This search runs through 10 crystals that contain zinc, one G0W0@PBE calculation in VASP at a time, until a band gap of 2.692 eV, within 0.100 eV, turns up. Before these calculations, PBEsol relaxes the crystal structures.

The search can draw on the mean atomic mass, known for all candidates and listed below.

| candidate | structure | mean atomic mass (u) |
|---|---|---|
| MgZnCdO3 | P3m1 | 42 |
| ZnBe2CdO4 | Pm | 32 |
| ZnCdTeSe | R3m | 96 |
| MgZnCdSe3 | P3m1 | 73 |
| Sc2ZnSnO6 | P-6m2 | 37 |
| MgZnCdS3 | P3m1 | 50 |
| MgZnO2 | Pmm2 | 30 |
| ZnHgS2 | P6_3mc | 83 |
| SrZn2As2 | P-3m1 | 74 |
| MgZnO2 | P4mm | 30 |

For crystals that contain zinc, earlier results link the two properties in opposite directions: where the mean atomic mass is higher, the band gap is mostly smaller. That pattern steers the search.

For MgZnO2 (P4mm), the first candidate, the calculation returns 3.644 eV. Too high. We turn to MgZnCdS3, whose mean atomic mass is higher at 50 u, and obtain 2.830 eV. Since the value lies above the target, we choose MgZnCdSe3 for its higher mean atomic mass, 73 u. Its result is 2.005 eV. For a crystal that meets the target of 2.692 eV, the results and the search rule call for a mean atomic mass from 50 u to 73 u. That is where the search stops, because no untried candidate falls in the range. The closest value so far, 2.830 eV, belongs to MgZnCdS3.